Among 9 crystals of space group P3m1, we look for an effective electron mass of 0.180 mₑ, within 0.009 mₑ. One candidate at a time, PBEsol calculations in VASP 6.6.1 give the effective electron mass. For each candidate, we already know the minimum direct gap from previous calculations. The table collects these values.

| candidate | minimum direct gap (eV) |
|---|---|
| ZnCd2S3 | 1.1 |
| YGa4BN6 | 1.8 |
| WMoTeO9 | 1.6 |
| BeCd5Se3S3 | 0.7 |
| MgGeAsN | 1.0 |
| HgPbS2 | 0.8 |
| Zn3Se2S | 1.3 |
| CdPbTe2 | 1.3 |
| Li3Ag3BrCl5 | 1.4 |

Earlier results for crystals of space group P3m1 show that those with a larger minimum direct gap mostly have a larger effective electron mass. We use this to guide the choice.

For CdPbTe2, the first candidate, we get 0.305 mₑ. This is too high, so we move to a crystal with a smaller minimum direct gap: MgGeAsN, with 1.0 eV. It gives 0.275 mₑ. The result is too high. Next comes HgPbS2, whose minimum direct gap is smaller at 0.8 eV, and it yields 0.181 mₑ. This crystal meets the target of 0.180 mₑ, so the search ends after three runs.